**Finding the biaxial strain in the (001) plane that gives PbTe (rock salt) a chosen density**

The question is which biaxial strain in the (001) plane brings the density of PbTe (rock salt) to 7.658 g/cm³, within 0.040 g/cm³. Calculations with PBEsol in CP2K answer it. The available settings are -3, -1.5, 0, +1.5 and +3 %. No others can be run.

Run one is at −1.5 %. It gives 8.219 g/cm³.

The value so far is too high. It is known that stretching a crystal usually lowers its density. This points to +1.5 %. The run there gave 7.758 g/cm³.

The last step helped but fell short. At +3 %, further along, the result is 7.544 g/cm³.

The search finds no suitable setting. +1.5 % and +3 % are adjacent, and 7.658 g/cm³ lies between their results. Both miss the tolerance. The best of the two is +1.5 %, at 7.758 g/cm³. A linear estimate places the target at about +2.2 %.